At which strain along [010] under uniaxial stress does the mean nearest-neighbour distance of ZrTiO4 (P2_1) come to 1.968 Å, within 0.002 Å? We answered this with LDA calculations in VASP. Only -3, -1.5, 0, +1.5 and +3 % are available as settings for the runs.

The run at 0 % gives 1.977 Å. It is known that stretching a crystal usually moves its atoms apart. The result so far was too high, so the next setting was -3 %. This gave 1.961 Å. The linear estimate is -1.7 %. The nearest setting we can use is -1.5 %. It gives 1.969 Å. This lies within the tolerance, which ends the search after three runs.

The table below lists all runs in the order in which they were made.

| strain (%) | mean nearest-neighbour distance (Å) |
|---|---|
| 0 | 1.977 |
| -3 | 1.961 |
| -1.5 | 1.969 |